We search 10 crystals that contain sulfur for a minimum direct gap of 2.13 eV within 0.04 eV, running r2SCAN in GPAW on one candidate after another.

Earlier calculations give the formation energy of each candidate, as listed below.

| candidate | structure | formation energy (eV/atom) |
|---|---|---|
| Na3TaS4 | P-43m | -1.310 |
| InCu2BS4 | I-4 | -0.536 |
| ZnPbSeS | P6_3mc | -0.678 |
| Zr2SN2 | P-3m1 | -2.003 |
| Mg2TeS | P3m1 | -1.302 |
| ZnAg2GeS4 | I-42m | -0.473 |
| MgCdHg2S4 | Pmm2 | -0.746 |
| PtSnS4 | P-4m2 | -0.514 |
| Zn2Pb3Se2S3 | Cm | -0.683 |
| NaAgGeS3 | P2_1 | -0.647 |

Earlier results show a trend within crystals that contain sulfur. A higher formation energy mostly comes with a smaller minimum direct gap, which points to the next candidate. The first candidate is NaAgGeS3, with a minimum direct gap of 1.89 eV. The value undershoots, so we select MgCdHg2S4, whose formation energy of -0.746 eV/atom is lower. This gives 1.10 eV. Contrary to the guiding rule, MgCdHg2S4 lands further from the target. The formation energy does not decide the outcome alone, and we go on. To raise the value, we pick a crystal with a lower formation energy, Na3TaS4 at -1.310 eV/atom. It gives 3.76 eV. The result exceeds the target. We move to a higher formation energy and take Mg2TeS (-1.302 eV/atom), which yields 2.14 eV. That result matches the target within the tolerance, and this crystal is the one the search looks for.